For W2Mo2Se7S (P3m1), the question is which biaxial strain in the (0001) plane gives a volume per atom of 19.183 Å³, to within 0.020 Å³. It is answered with PBE+D3(BJ) calculations in VASP. Calculations are restricted to -1.5, -1, -0.5 and 0 %, with no values in between.

A first run at -1.5 % yields 19.012 Å³.

Because stretching a crystal usually gives it more volume, a value that is too low points towards -0.5 %. That setting yields 19.324 Å³.

By a linear estimate the target lies at about -0.95 %. The nearest setting is -1 %, and it returns 19.169 Å³.

That meets the target of 19.183 Å³ within the tolerance, and the search stops after three runs.